Let us find, among 12 crystals that contain iron, one whose net spin moment per atom is 0.771 μB within 0.050 μB. We calculate the candidates one by one with r2SCAN in the unnamed code. We start from the mean nearest-neighbour distance of the candidates, which earlier calculations provide:

| candidate | mean nearest-neighbour distance (Å) |
|---|---|
| Fe4SiGe3 (R3) | 2.3277 |
| FeMo (CsCl type) | 2.6134 |
| Fe7Co (Cmmm) | 2.4565 |
| FeSO4F (C2/c) | 1.6075 |
| MnFe2Co2NiPdPt (R3m) | 2.4946 |
| ZnFe2Co4Si (P4/mmm) | 2.4143 |
| FeCo2Si (Heusler) | 2.4249 |
| Al2FeNi5 (I4/mmm) | 2.4896 |
| Ba2FeBiO6 (Fm-3m) | 2.1403 |
| Li4Mn3FeAs4O16 (Pm) | 1.8150 |
| FeRu2Sn (Heusler) | 2.6779 |
| Mn2FeC6N6 (P-31m) | 1.3623 |

Among crystals that contain iron, a larger mean nearest-neighbour distance has mostly gone with a larger net spin moment per atom in earlier results, which tells us where to look. Our first calculation is for FeCo2Si, and it gives a net spin moment per atom of 1.495 μB. Too high a result points to a smaller mean nearest-neighbour distance, and Li4Mn3FeAs4O16, at 1.8150 Å, is calculated next, yielding 0.679 μB. This is too low, so a crystal with a larger mean nearest-neighbour distance is chosen next: Ba2FeBiO6, with a mean nearest-neighbour distance of 2.1403 Å. It gives 0.305 μB. This time the rule of thumb failed: Ba2FeBiO6 took us further from the target. The mean nearest-neighbour distance alone does not decide the outcome. Since the result is too low, ZnFe2Co4Si comes next. Its mean nearest-neighbour distance of 2.4143 Å is larger. The calculation gives 1.282 μB. A straight line through the last two results puts the target at a mean nearest-neighbour distance of about 2.2710 Å. Of the remaining candidates, Fe4SiGe3 comes nearest (2.3277 Å), and it gives 0.787 μB. That is close enough. Fe4SiGe3 gives 0.787 μB, and the target of 0.771 μB is met after five runs.